This search looks for the biaxial strain in the (001) plane that gives Ti3Cu4 (I4/mmm) a volume per atom of 13.401 Å³. The tolerance is 0.030 Å³. Each run uses PBEsol in Quantum ESPRESSO. Settings are fixed in advance. They are -2.4, -1.2, 0, +1.2 and +2.4 %, and runs are possible at these only.

At -2.4 %, the first calculation gives 13.140 Å³. So far the result is too low. Since stretching a crystal usually gives it more volume, the search moves to 0 %. That run gives 13.415 Å³. The target is met. The search ends here, after two runs.